## Tuning the density of WMo6C7 (P-6m2) by pressure

The question for WMo6C7 (P-6m2) is which pressure puts its density at 9.968 g/cm³, allowing 0.008 g/cm³ either way. We find out with PBEsol calculations in VASP. The settings available for the runs were 0, 2, 4 and 6 GPa, and no others.

Our first run is at 0 GPa, and it comes out at 9.814 g/cm³. The value so far is too low. Since pressure raises the density, the next setting should lie on the side that corrects this, so we try 2 GPa, which gives 9.866 g/cm³. A linear estimate from the last two runs puts the target near 5.9 GPa, so we run at 6 GPa, the closest setting available, and get 9.967 g/cm³. The result is within the tolerance, so the search is complete after three runs in total.